Finding the strain along [010] under uniaxial stress that gives ZrHf2TiO8 (Pm) a target volume per atom

Runs with PET-MAD-S 1.6 in UPET 0.3.1 are used to find the strain along [010] under uniaxial stress at which the volume per atom of ZrHf2TiO8 (Pm) equals 11.31 Å³ within 0.01 Å³. Calculations are available only at the following settings: -1.6, -0.8, 0, +0.8 and +1.6 %.

Starting at 0 %, the run gives 11.27 Å³. The value so far is too low. Since stretching a crystal usually gives it more volume, the next run moves to +0.8 %, which gives 11.31 Å³. Here the result meets the tolerance, and the search ends.